### Reaching a target volume per atom in ScN (rock salt) by varying the pressure

At which pressure does the volume per atom of ScN (rock salt) come to 11.190 Å³, within 0.010 Å³? This is determined here by calculations with PBEsol, carried out in VASP 6.6.1. Runs can be performed at 0, 1.5, 3 and 6 GPa, and at no settings in between.

At 3 GPa, the first calculation gives a value of 11.032 Å³.

At this point the result is too low. It is known that pressure lowers the volume per atom. This points the search toward 1.5 GPa, where the value is 11.107 Å³.

A straight line through the last two runs reaches the target at about -0.2 GPa. The nearest available setting is 0 GPa, which gives 11.184 Å³.

With 11.184 Å³ at 0 GPa, the target of 11.190 Å³ is met. The search took three runs.